**MgZnO2 (P3m1): setting the in-plane stress by changing the biaxial strain in the (0001) plane**

This search looks for the biaxial strain in the (0001) plane at which the in-plane stress of MgZnO2 (P3m1) comes to 1.36 GPa, within 0.30 GPa. Each run uses rigid-ion Morse in LAMMPS. Only the values -2, -1, +1 and +2 % can be sampled in the calculations.

The first run, at +2 %, gives 2.02 GPa. The value so far is too high. We know that more stretching needs more tensile stress. The next run therefore used +1 %. It gave 1.34 GPa.

This value is close enough to the target. The search is complete after two runs. The runs, interpolated, place an exact 1.36 GPa at about +1.03 %.